We want the strain along [11-20] under uniaxial stress at which the volume per atom of Pb5Te4Se (R-3m) reaches 30.76 Å³, within 0.04 Å³. LDA calculations in CP2K 2026.2 answer this. Our data set gives results at -4.5, -3, -1.5 and 0 % only.

Run one uses 0 % and yields 31.00 Å³.
Here stretching a crystal usually gives it more volume. Our result is too high, so -3 % is the sensible next step. It yields 30.64 Å³.
A straight line through the last two runs reaches the target at about -2.0 %. The nearest available setting is -1.5 %. It gives 30.82 Å³.
Two neighbouring settings, -3 % and -1.5 %, enclose the target of 30.76 Å³. Still, both results miss the tolerance, and no setting lies between them. We take -1.5 % as the closest, at 30.82 Å³. The straight-line estimate for the target is about -2.0 %.